## Finding a crystal with a chosen density of states near the Fermi level among crystals of space group Pm

We look for a density of states near the Fermi level of 0.55 states/eV per atom, within 0.01 states/eV per atom, among 11 crystals of space group Pm. The candidates are calculated one after the other with PBE, run in CP2K 2026.2. The atomic positions and cell shapes had already been relaxed with r2SCAN. The present calculations start from those structures. We start from what is known. The following table lists the mean atomic mass of each candidate.

```
candidate	mean atomic mass (u)
HfTi2WSi4	71.30
Ti3IrSi4	56.02
Cu2AgSn	88.42
Ti2PdIrSi4	63.34
Pd2Pt2Si3Ge	94.99
PdPt3Si2Ge2	111.64
Zr2HfWSi4	82.14
AlCu3Ag3Sn	82.49
Pt4Si3Ge	117.15
NbV2CN2	39.14
Hf2V2Si3Ge	76.97
```

In earlier results for crystals of space group Pm, crystals with a higher mean atomic mass mostly show a lower density of states near the Fermi level. The choice of candidate follows this trend.

1. Our first calculation is for Pd2Pt2Si3Ge. The density of states near the Fermi level is 0.26 states/eV per atom.
2. That is too low, so next we pick a crystal with a lower mean atomic mass: Ti3IrSi4, at 56.02 u. It gives 0.55 states/eV per atom.

This crystal meets the target of 0.55 states/eV per atom. The search took two runs.